The question here is which of 11 crystals of space group Pmm2 has a density of 5.832 g/cm³, to within 0.300 g/cm³. I calculated the density of the candidates one after another with PBEsol, using VASP 6.6.1. The table below gives the known mean atomic mass of every candidate.

| candidate | mean atomic mass (u) |
|---|---|
| CrW2MoO12 | 44.23 |
| Ir2RuW | 167.34 |
| Cs2TaNbO6 | 63.57 |
| HfFeCoNi | 87.99 |
| SrZr2SnO6 | 48.48 |
| Cs2Pb2H3Br3 | 92.30 |
| Na2ZnGeO4 | 31.00 |
| GeSn2Pb5 | 168.26 |
| Hg4Te2SeS | 146.07 |
| Ge2SeS | 64.07 |
| Hf3Si2GeSn2O16 | 48.24 |

The choice of candidates was guided by earlier results for crystals of space group Pmm2, in which a higher mean atomic mass was mostly accompanied by a higher density. The search opened with HfFeCoNi, which yielded 11.220 g/cm³. Since the result is above the target, the next candidate was Na2ZnGeO4, with a lower mean atomic mass of 31.00 u. This gave 4.892 g/cm³. A straight line through the last two results puts the target at a mean atomic mass of about 39.47 u. Of the remaining candidates, CrW2MoO12 comes closest, at 44.23 u, and it gave 5.391 g/cm³. A linear estimate from the last two results places the target near a mean atomic mass of 55.92 u. The nearest remaining candidate is SrZr2SnO6, with 48.48 u, which gave 5.654 g/cm³. The crystal thus meets the criterion, and the search was complete after four runs.